**The mean nearest-neighbour distance of GaN (zinc blende) as the share of N replaced by P is varied**

Using PET-OMat-S in UPET 0.3.1, we searched for the share of N replaced by P at which GaN (zinc blende) has a mean nearest-neighbour distance of 1.983 Å, within 0.020 Å. Only 0, 25, 50, 75 and 100 % are available as settings for the runs.

Starting at 25 %, we obtain 2.057 Å. The value is too high, and one run does not show which way to go. A run at 0 % gives 1.969 Å. This is within the tolerance, and the search ends. By interpolation, the value would be exactly 1.983 Å at about 4.0 %.